Which of 12 point defects in crystals that contain nitrogen has a change in volume per atom of 4.811 %, within 0.200 %? We calculate the change in volume per atom one candidate at a time with PET-MAD-S 1.6 in UPET 0.3.1.

Earlier calculations already provide the distance to the site's neighbours for every candidate, listed here.

| candidate | crystal structure | defect | mean distance to neighbours (Å) |
|---|---|---|---|
| TaNb2VN4 | Pmm2 | Hf-doped, cell of 32 atoms | 2.217 |
| NbN | NiAs type | Se-doped, cell of 36 atoms | 2.436 |
| HfTiCN | R3m | 25% Zr | 2.256 |
| Hf2TiN3 | I4/mmm | Sn-doped, cell of 30 atoms | 2.219 |
| ZrHfTi2N4 | I4/mmm | Mo-doped, cell of 32 atoms | 2.196 |
| Ti6NbN7 | R-3m | 14.3% C | 2.150 |
| VN | WC type | 5.56% C | 2.065 |
| Nb2CN | R-3m | 7.14% Ti | 2.184 |
| ScAl2InN4 | R3m | Ge-doped, cell of 32 atoms | 2.103 |
| Ga2AsN | R3m | S-doped, cell of 28 atoms | 2.511 |
| YSc5N6 | P2/m | In-doped, cell of 24 atoms | 2.304 |
| Zr2HfN3 | P-3m1 | 12.5% Na | 2.347 |

The choice is guided by earlier results for point defects in crystals that contain nitrogen: where the distance to the site's neighbours is larger, the change in volume per atom is mostly larger as well.

First, Sn-doped Hf2TiN3: the result is 0.515 %.

The result falls short of the target. We move to a larger distance to the site's neighbours and take Se-doped NbN (2.436 Å), which yields 3.731 %.

Linear estimate from the last two results: a distance to the site's neighbours of about 2.509 Å. The nearest remaining candidate, S-doped Ga2AsN at 2.511 Å, gives 4.727 %.

This is within the tolerance, so this crystal is the one sought.